## Finding the pressure that gives Al2CuAuSe4 (I-4) a chosen minimum direct gap

At which pressure does the minimum direct gap of Al2CuAuSe4 (I-4) reach 0.552 eV, within 0.010 eV? Calculations with LDA in GPAW answer this. Before these calculations, the structures were relaxed with HSE06. Runs are possible at 0, 1, 2 and 4 GPa, and not at any setting in between.

The first run, at 4 GPa, gives 0.697 eV.

The search began at the edge of the available settings, where the result came out too high. This leaves one direction open, and the run with 1 GPa gives 0.527 eV.

The runs at 1 GPa and 4 GPa bracket the target. The next run, at 2 GPa, gives 0.585 eV.

Since the results for 1 GPa and 2 GPa bracket 0.552 eV but neither is within the tolerance, no available setting meets the target. The closest result, 0.527 eV, comes from 1 GPa. A linear estimate between the two puts the target at approximately 1.4 GPa.